Identifying a crystal with a prescribed maximum zone-centre phonon frequency without LO shift among crystals that contain gallium

Among 13 crystals that contain gallium, one with a maximum zone-centre phonon frequency without LO shift of 229.1 cm⁻¹ within 20.0 cm⁻¹ is sought. Candidates are calculated one after the other with LDA using SIESTA.

Values of the bulk modulus, obtained in earlier calculations, are available for all candidates and are given below.

| candidate | structure | bulk modulus (GPa) |
|---|---|---|
| Ga2Ge2S5 | P-3m1 | 55 |
| GaP | zinc blende | 87 |
| AlGaSe3 | R32 | 80 |
| GaAlSb2 | P-4m2 | 56 |
| Ga2InSb3 | P3m1 | 51 |
| Ga2TeS | R-3m | 67 |
| MgGa4CdO8 | F-43m | 183 |
| Ga2Pd | antifluorite | 115 |
| GaP | wurtzite | 87 |
| AlGaPN | Pmm2 | 123 |
| AlGa2As3 | I-4m2 | 73 |
| GaInSb2 | R3m | 50 |
| Y2GaInN4 | P2/m | 184 |

As earlier results for crystals that contain gallium show, those with a higher bulk modulus mostly have a higher maximum zone-centre phonon frequency without LO shift as well, and this relationship informs the order in which candidates are examined.

The first candidate is AlGaPN, with a maximum zone-centre phonon frequency without LO shift of 592.4 cm⁻¹. This value is too high, so a crystal with a lower bulk modulus is considered next: GaInSb2, whose bulk modulus is 50 GPa. It gives 216.7 cm⁻¹. This crystal is therefore the one that was sought, and the search ends after two runs.